Picking a crystal by effective hole mass from crystals of space group Pm

I look among 11 crystals of space group Pm for one with an effective hole mass of 1.44 mₑ, to within 0.05 mₑ. Each candidate is calculated in turn with rev-vdW-DF2 in VASP 6.6.1. From earlier calculations I already have the band gap of each candidate:

| candidate | band gap (eV) |
|---|---|
| PtSnSe2S2 | 0.377 |
| WSiP2O8 | 1.007 |
| W3MoTe3SeS4 | 0.625 |
| Ge8TeSe4S3 | 0.693 |
| Zn3SnS4 | 1.600 |
| Ge8Te4Se3S | 0.325 |
| Ga3SbTe4Se2 | 0.325 |
| Sc3SbTe4Se2 | 0.521 |
| WSiSb2O8 | 1.957 |
| WSiAs2O8 | 2.092 |
| In2Sb2SeS | 0.805 |

Among crystals of space group Pm, a larger band gap has mostly gone with a larger effective hole mass in earlier results, so I let the band gap guide my choice.

I begin with Ga3SbTe4Se2 and get 0.37 mₑ. Too low. I switch to a larger band gap, choosing Zn3SnS4 at 1.600 eV: 1.42 mₑ. It matches 1.44 mₑ within the tolerance, so this is the crystal I wanted.